The search covers 12 crystals of three elements, looking for a mean nearest-neighbour distance of 2.7389 Å give or take 0.0500 Å. Each candidate is calculated in turn, with r2SCAN in VASP. The candidates, with their known mean atomic mass:

```
candidate                  mean atomic mass (u)
LaNbO4 (P2/c)                                49
Cd8Te5Se3 (Pm)                              111
Pb3SeS2 (I4/mmm)                            127
AlAgO2 (Pna2_1)                              42
TiNbS4 (Pmn2_1)                              45
TaAsO4 (P-4m2)                               53
AlCoGe (half-Heusler)                        53
Sn4PbTe5 (I4/mmm)                           132
BaBiO3 (cubic perovskite)                    79
NaBiTe2 (R-3m)                              122
MnBiO3 (R3m)                                 62
InAlN2 (P-4m2)                               42
```

In earlier results for crystals of three elements, the mean nearest-neighbour distance was mostly larger where the mean atomic mass was higher. This rule, limited to crystals of three elements, informs the selection.

1. InAlN2 is calculated first and gives 1.9748 Å.
2. The result falls short. Choosing a higher mean atomic mass leads to BaBiO3 (79 u), which gives 2.3706 Å.
3. Linear estimate from the last two results: a mean atomic mass of about 113 u. The closest remaining candidate is Cd8Te5Se3, at 111 u. It gives 2.7259 Å.

This is the crystal that was looked for, so the search ends here.